Searching crystals of space group Im-3 for a target formation energy

Using PET-OMat-S in UPET 0.3.1, we calculate the formation energy of 13 crystals of space group Im-3 one at a time until one lies within 0.0200 eV/atom of -0.1373 eV/atom. Earlier calculations give the mean nearest-neighbour distance for every candidate. These values are collected in the following table.

```json
[
  {"candidate": "LuFe4P12", "mean nearest-neighbour distance (Å)": 2.277},
  {"candidate": "Al12W", "mean nearest-neighbour distance (Å)": 2.734},
  {"candidate": "CeFe4P12", "mean nearest-neighbour distance (Å)": 2.278},
  {"candidate": "CaRu4Sb12", "mean nearest-neighbour distance (Å)": 2.694},
  {"candidate": "Ga12W", "mean nearest-neighbour distance (Å)": 2.782},
  {"candidate": "CeRu4Sb12", "mean nearest-neighbour distance (Å)": 2.683},
  {"candidate": "LaRu4Sb12", "mean nearest-neighbour distance (Å)": 2.689},
  {"candidate": "NaCo4Sb12", "mean nearest-neighbour distance (Å)": 2.606},
  {"candidate": "Al12Mo", "mean nearest-neighbour distance (Å)": 2.731},
  {"candidate": "TiGa12", "mean nearest-neighbour distance (Å)": 2.819},
  {"candidate": "NbGa12", "mean nearest-neighbour distance (Å)": 2.827},
  {"candidate": "CoSb3", "mean nearest-neighbour distance (Å)": 2.541},
  {"candidate": "NbAl12", "mean nearest-neighbour distance (Å)": 2.770}
]
```

Within crystals of space group Im-3, earlier results show that the formation energy is mostly higher when the mean nearest-neighbour distance is larger. Candidates are chosen with this in mind. First we calculate CaRu4Sb12: the formation energy is -0.2550 eV/atom. Since the value is below the target, the next choice is Ga12W, whose mean nearest-neighbour distance is larger at 2.782 Å. The result is 0.0266 eV/atom. A straight line through the last two results puts the target at a mean nearest-neighbour distance of about 2.731 Å. Of those left, Al12Mo comes nearest (2.731 Å), and it gives -0.1279 eV/atom. The search ends with this crystal, which meets the target after three runs.